The question addressed is which biaxial strain in the (001) plane brings the mean nearest-neighbour distance of Ti5Mo2C3N4 (Cm) to 2.0944 Å, within 0.0020 Å. Answers are obtained from PBEsol calculations carried out in Quantum ESPRESSO 7.5. Calculations are available only at the following settings: -3, -1.5, 0, +1.5 and +3 %.

The search begins at +3 %, where the result is 2.1026 Å. So far the value is too high. It is known that stretching a crystal usually moves its atoms apart. The search therefore moves to +1.5 %, and the result is 2.1008 Å. A linear estimate from the two latest runs gives approximately -3.8 %. The nearest available setting is -3 %, where the result is 2.0600 Å. Since the target falls between the values obtained at -3 % and +1.5 %, an intermediate setting, 0 %, is chosen next. This yields 2.0938 Å. The target of 2.0944 Å is thereby met within the tolerance, and the search stops here.